The task is to identify which of 8 sheets that contain selenium has an electron affinity of 4.2 eV, within 0.1 eV. The electron affinity is calculated with revPBE in GPAW, one candidate at a time. All structures were first relaxed using r2SCAN, and the present calculations were performed on these relaxed structures.

Values of the band gap from earlier calculations are listed below for all candidates.

| candidate | band gap (eV) |
|---|---|
| SnAsSe | 1.76 |
| In3TeSeS | 1.53 |
| BiSbSe3 | 0.69 |
| GeAsSe | 1.95 |
| Al4GaInTe3Se3 | 1.91 |
| Ga3TeSeS | 1.83 |
| PbAsSe | 0.83 |
| Al3TeSeS | 1.86 |

Earlier results for sheets that contain selenium show that those with a larger band gap mostly have a smaller electron affinity. This guides the choice of candidates.

1. The first calculation, for Al3TeSeS, gives 3.7 eV.
2. This is too low, so a crystal with a smaller band gap is taken next. The choice is In3TeSeS, with a band gap of 1.53 eV, and it gives 4.2 eV.

It is thus the crystal that was sought, and the search ends here.